In this example we wanted to know at which thickness of a film with (101) faces the electron affinity of BaSrH4 (P4/mmm) reached 2.243 eV, within 0.040 eV. We answered this with PBE calculations in GPAW. We restricted ourselves to 3.5, 7.1, 10.6 and 14.1 Å, because no calculations could be carried out at any other setting.

We started at 10.6 Å and got 2.616 eV. The result was too high. With only one point we could not know which way to go, so a second run at 3.5 Å followed. It gave 1.895 eV. We knew the target lay somewhere between 3.5 Å and 10.6 Å. So we ran 7.1 Å, between those two settings, and obtained 2.264 eV. That was close enough, and the search ended here.